PBEsol calculations in VASP are used to find the biaxial strain in the (001) plane at which the mean nearest-neighbour distance of NbMoN2 (Imm2) equals 2.197 Å to within 0.002 Å. Runs are available at -1.5, 0, +1.5 and +3 % and at no other settings.

We begin at 0 % and obtain 2.184 Å. The value obtained so far is too low. Since stretching a crystal usually moves its atoms apart, the next run uses +3 %, which gives 2.198 Å. The result is close enough to the target of 2.197 Å, and no further runs are needed.